The minimum optical phonon frequency of Si5Sn (Imm2) as a function of biaxial strain in the (001) plane

The aim here is to find the biaxial strain in the (001) plane at which the minimum optical phonon frequency of Si5Sn (Imm2) reaches 79.2 cm⁻¹, within 0.7 cm⁻¹. The calculations use PBEsol in GPAW. Calculations were possible only at -3, -2, -1 and 0 %.

The search begins at 0 %, with a result of 84.0 cm⁻¹. Because the starting setting was already at the edge of the range, a result that is too high leaves the search with only one direction to move in. Trying -1 % next gives 81.0 cm⁻¹. A linear estimate from the last two runs puts the target near -1.6 %, so we run at -2 %, the closest setting available, and get 77.6 cm⁻¹. Between the neighbouring settings -2 % and -1 %, the result passes from one side of 79.2 cm⁻¹ to the other, yet neither value is within the tolerance. We therefore keep -2 %, which gives 77.6 cm⁻¹. A straight line through the two results suggests that the target would be met at about -1.5 %.